# Share of Zr replaced by Hf that gives Zr2Si2SeS (P4mm) the wanted lattice parameter c

For Zr2Si2SeS (P4mm), the lattice parameter c depends on the share of Zr replaced by Hf. This search finds the share of Zr replaced by Hf that gives a lattice parameter c of 8.152 Å, within 0.004 Å. The calculations are done with PET-OMAD-S in UPET. Calculations are restricted to the settings 0, 25, 50, 75 and 100 %.

At 50 %, the first run gives 8.168 Å. The value is too high. One run is not enough to know which way to go. A second run at 75 % provides this. It gives 8.151 Å. The target of 8.152 Å is reached within the tolerance. The search stops after two runs.